# Ba2SrTi3O9 (Cmmm): choosing the strain along [100] under uniaxial stress to reach a target transverse strain

We want to find the strain along [100] under uniaxial stress at which Ba2SrTi3O9 (Cmmm) has a transverse strain of -0.446 %, give or take 0.060 %. The runs use rigid-ion Morse in LAMMPS. Only the settings -2.4, -1.2, +1.2 and +2.4 % can be computed, and the search is restricted to these values.

A first run at +1.2 % yields -0.296 %.

The result so far is too high, and a crystal that is stretched in one direction usually shrinks across it. On that basis the search continues with +2.4 %, which returns -0.580 %.

Between the neighbouring settings +1.2 % and +2.4 % the result crosses the target of -0.446 %, but neither run is within the tolerance. We therefore report the closer one, +2.4 %, with -0.580 %. A straight line through the two results suggests the target lies at about +1.8 %.